For TiSi2 (Cmcm), the share of Si replaced by Al required for a density of 4.13 g/cm³ within 0.03 g/cm³ is located by successive PBEsol runs in the unnamed plane-wave code. Calculations are available only at the following settings: 0, 37.5, 50, 75 and 100 %.

The first run, at 75 %, gives 3.72 g/cm³. This is below the target. A second run at 50 % establishes the direction and gives 3.86 g/cm³. A straight line through the last two runs reaches the target at about 2 %. The nearest available setting, 0 %, gives 4.14 g/cm³. The target of 4.13 g/cm³ is thus reached within tolerance after three runs.

All runs described above are listed below in the order performed.

```
share replaced (%),density (g/cm³)
75,3.72
50,3.86
0,4.14
```